Which of 11 crystals of space group P2_1/c has a minimum direct gap of 0.8 eV, within 0.1 eV? We answer this one candidate at a time. Each calculation uses r2SCAN in the unnamed plane-wave code. The volume per atom of every candidate is known from earlier calculations. It is shown below.

\begin{tabular}{lr}
\hline
candidate & volume per atom (Å³) \\
\hline
HgP4 & 21.7 \\
FeAsS & 14.2 \\
TiSiO4 & 9.0 \\
ZrSnO4 & 12.5 \\
MgSc2GeO6 & 10.0 \\
TiO2 & 9.7 \\
CoP2 & 12.9 \\
RuPSe & 16.4 \\
ZrSiO4 & 10.0 \\
ZrHfO4 & 12.7 \\
ZrGeO4 & 11.0 \\
\hline
\end{tabular}

For crystals of space group P2_1/c, volumes per atom and minimum direct gaps mostly move in opposite directions in earlier results. So a larger volume per atom points to a smaller minimum direct gap. The choice follows this rule. The search begins with ZrGeO4. It gives 3.2 eV. Too high. The next candidate needs a larger volume per atom. We take RuPSe, at 16.4 Å³. The result is 1.0 eV. The value is too high. We choose HgP4, whose volume per atom is larger, at 21.7 Å³. It returns 0.9 eV. This matches the target of 0.8 eV. The crystal sought is found after three runs.